Screening crystals that contain aluminium for a target effective hole mass

Which of these 10 crystals that contain aluminium has an effective hole mass of 0.260 mₑ, within 0.020 mₑ? We calculate the effective hole mass one candidate at a time, using r2SCAN in VASP 6.6.1. Geometry relaxation was done with a different method, PBE, before these calculations. Band gap for each candidate, known from earlier calculations:

\begin{tabular}{lrr}
\hline
candidate & structure & band gap (eV) \\
\hline
GaAl3N4 & P3m1 & 3.7 \\
ScAl3In2N6 & P3m1 & 1.1 \\
Al5InAs3P3 & Cm & 1.5 \\
AlBiTeO2 & I4mm & 0.3 \\
AlGa2AsP2 & P3m1 & 1.5 \\
HfAl2PbO6 & R32 & 2.7 \\
Al5As4P & Imm2 & 1.8 \\
Al10GaBN12 & P1 & 4.2 \\
ScAlInN3 & Imm2 & 2.3 \\
Al5Ga2InN8 & P-42m & 2.9 \\
\hline
\end{tabular}

The choice follows a trend seen in earlier results. For crystals that contain aluminium, those with a larger band gap mostly have a larger effective hole mass.

1. Run 1 is Al10GaBN12. The effective hole mass comes out at 0.714 mₑ.
2. Above target. Next candidate: HfAl2PbO6, whose band gap is smaller at 2.7 eV. Result: 1.377 mₑ.
3. For HfAl2PbO6 the result moved away from the target. The band gap is a rough guide only. We continue. Since the result is too high, I moved to AlBiTeO2, whose band gap is smaller at 0.3 eV. The result is 0.261 mₑ.

This is the crystal that was looked for. The search ends after three runs.